Sought is a crystal among 10 crystals of space group Pm-3m whose bulk modulus is 37.15 GPa (within 5.00 GPa). Candidates are calculated one after the other with MACE-MPA-0, using MACE. Values of volume per atom, known for each candidate from previous calculations, are summarised in the following table.

| candidate | volume per atom (Å³) |
|---|---|
| LaNd3S4 | 24.207 |
| Ba3SnO | 33.157 |
| GaFe3N | 10.613 |
| Ba3PbS4 | 31.989 |
| GaFe3C | 10.802 |
| Zn8Ag3Au5 | 16.096 |
| Ni3PbC | 12.284 |
| ScSn3N4 | 13.985 |
| La3InC | 27.716 |
| SnPb3Te4 | 34.755 |

Previous calculations on crystals of space group Pm-3m mostly show a lower bulk modulus for those with a larger volume per atom. The search was guided accordingly.

The search is started with La3InC. Its bulk modulus is found to be 51.07 GPa. With the result above the target, Ba3PbS4 is calculated next, as its volume per atom of 31.989 Å³ is larger. This yields 43.12 GPa. Since the value is too high, a larger volume per atom is looked for. Ba3SnO (33.157 Å³) is chosen and gives 40.40 GPa. With this, the sought crystal is found, and no further candidates were calculated.